Which of 11 crystals that contain arsenic has a mean nearest-neighbour distance of 2.245 Å, within 0.040 Å? To find out, we calculate the mean nearest-neighbour distance with r2SCAN+rVV10 in the unnamed plane-wave code for one candidate after another. Before the search, we already know the mean atomic mass of each candidate, as listed below.

<table>
<tr><th>candidate</th><th>mean atomic mass (u)</th></tr>
<tr><td>PbAs2Te2Se2 (R-3m)</td><td>110</td></tr>
<tr><td>Al2GaAs3 (Cmc2_1)</td><td>58</td></tr>
<tr><td>Ga3AsN2 (Cmc2_1)</td><td>52</td></tr>
<tr><td>BaFe2As2 (I4/mmm)</td><td>80</td></tr>
<tr><td>PbAs2Te2S2 (R-3m)</td><td>97</td></tr>
<tr><td>Ga6As5N (P31m)</td><td>67</td></tr>
<tr><td>B2AsN (P-4m2)</td><td>28</td></tr>
<tr><td>GePbAs2 (R3m)</td><td>107</td></tr>
<tr><td>SnPbAs2 (R3m)</td><td>119</td></tr>
<tr><td>Ba2TaAsO6 (Fm-3m)</td><td>63</td></tr>
<tr><td>In2B4AsN5 (Cm)</td><td>35</td></tr>
</table>

The choice is guided by what earlier results show for crystals that contain arsenic: where the mean atomic mass is higher, the mean nearest-neighbour distance is mostly larger as well.

We start with PbAs2Te2S2. Its mean nearest-neighbour distance is 2.800 Å.

The value is too high, which points to a lower mean atomic mass. The next choice, Ga3AsN2 at 52 u, yields 2.045 Å.

The last two results, joined by a straight line, suggest a mean atomic mass of about 64 u. Among those left, Ba2TaAsO6 (63 u) is closest. The result is 2.191 Å.

A linear estimate from the last two results points to a mean atomic mass of about 67 u. The closest candidate left is Ga6As5N, at 67 u. It gives 2.234 Å.

The search therefore ends with this crystal.